For HfSe2 (CdI2 type), we search for the biaxial strain in the (0001) plane that gives an in-plane stress of 2.081 GPa within 0.400 GPa. The calculations use LDA in GPAW 26.7.0. Only the settings -3, -1.5, +1.5 and +3 % are open to calculation.

We start at +3 % and obtain 4.004 GPa.

So far the result is too high, and more stretching needs more tensile stress. The search therefore continues with +1.5 % and obtains 2.127 GPa.

The result of 2.127 GPa at +1.5 % satisfies the target, and we end the search after two runs.